## Search for the share of Ge replaced by Si at which ZrFe6Ge6 (P6/mmm) reaches a target mean nearest-neighbour distance

The share of Ge replaced by Si at which the mean nearest-neighbour distance of ZrFe6Ge6 (P6/mmm) equals 2.403 Å within 0.004 Å is sought. Calculations are carried out with PBEsol in GPAW. The available settings are limited to 0, 16.7, 50, 83.3 and 100 %, and no runs are possible at other values.

The search is started at 50 %, where 2.439 Å is found.
The value obtained so far lies above the target. To determine the direction in which to proceed, a run at 16.7 % is added, and 2.457 Å is obtained.
Moving in the opposite direction, a run at 83.3 % is made, giving 2.410 Å.
From a linear estimate based on the last two results, the target is expected near 93 %. The closest setting that can be used is 100 %, where 2.401 Å is obtained.
This result is accepted as within the tolerance, and the search is concluded.